We want the biaxial strain in the (0001) plane at which ZrCu2P2 (P-3m1) has a mean nearest-neighbour distance of 2.3778 Å, within 0.0020 Å. To find it, runs are made with PBEsol in GPAW. Calculations can be run only at the following settings: -0.8, 0, +0.8 and +1.6 %.

A first calculation at 0 % yields 2.3563 Å.
The current value is too low. It is known that stretching a crystal usually moves its atoms apart, so the appropriate next step is +1.6 %, for which the value is 2.3783 Å.
The value lies inside the tolerance, so the search finishes with two runs.
If we interpolate between the runs, the value of exactly 2.3778 Å corresponds to about +1.564 %.